We want to find, among 10 crystals that contain strontium, a crystal with an effective hole mass of 2.16 mₑ, allowing 0.07 mₑ either way. The effective hole mass is calculated for one candidate after another with PBEsol in the unnamed code.

Before we start, it helps to look at the band gap of each candidate, which is known from earlier calculations.

```
candidate,band gap (eV)
SrMgF4 (P4/mmm),5.7
Sr2CaMgF8 (I4/mmm),6.3
Sr2MgS3 (P-3m1),2.3
SrCaPI (Pmm2),0.7
SrBiIO2 (Cmcm),2.8
Sr2ZnH6 (I4/mmm),1.1
Sr3Si2As4 (C2/c),0.8
Sr2ZnAsP (Cmc2_1),0.5
Sr3Zr2TiO9 (Cmmm),2.5
Ba4SrO5 (I4/m),2.0
```

Earlier results tell us something helpful about crystals that contain strontium: those with a larger band gap mostly have a larger effective hole mass. We let this guide the search.

First up is SrBiIO2, for which we obtain 1.71 mₑ. Too low. The next candidate should have a larger band gap, so we take SrMgF4, at 5.7 eV, and get 2.09 mₑ. This is within the tolerance of the target, so this crystal is the one we were looking for.